# CsPbI3 (Pnma): share of Pb replaced by Sn required for a given density

The aim was to find the share of Pb replaced by Sn at which the density of CsPbI3 (Pnma) reached 4.92 g/cm³, within 0.03 g/cm³. This was determined by calculations with PBE in GPAW. Calculations could be carried out only at 0, 25, 50, 75 and 100 %.

The search began at 25 %, where the calculation gave 4.82 g/cm³. With the result too low and no direction yet known, the next run was placed at 50 %. It gave 4.69 g/cm³.

From the last two runs, a linear estimate placed the target at roughly 6 %. The nearest setting available was 0 %, which gave 4.94 g/cm³. The target of 4.92 g/cm³ was thereby met within the tolerance, and the search ended after three runs.